Identification of a crystal with a prescribed minimum direct gap among crystals of space group Amm2

The task is to identify which of 12 crystals of space group Amm2 has a minimum direct gap of 3.284 eV within 0.090 eV. Candidates are calculated one after another with PBE, using PySCF 2.15.1. Prior to these calculations, all structures had been relaxed with PBEsol. For all candidates, the mean atomic mass is available beforehand. The values are listed below.

```
candidate   mean atomic mass (u)
PbZrO3                      69.3
LiNbO3                      29.6
Ba2ZrTiO6                   51.0
SrHf2PbS6                   84.4
SrHf2PbO6                   74.8
BaTiO3                      46.6
CsPbBr3                    116.0
Ba2TiSnO6                   53.7
Li5PS4Cl2                   22.1
Ba2HfTiO6                   59.7
SrHf2PbSe6                 112.6
Ag5PS4Cl2                   64.1
```

Earlier results for crystals of space group Amm2 show that those with a higher mean atomic mass mostly have a smaller minimum direct gap. This was used to guide the choice of candidates.

Starting with SrHf2PbSe6, a value of 0.537 eV is obtained.

As the value falls short of the target, a candidate with a lower mean atomic mass is chosen, namely LiNbO3 (29.6 u), which yields 3.309 eV.

As this value lies within the tolerance of the target, the search among the crystals was concluded with this candidate.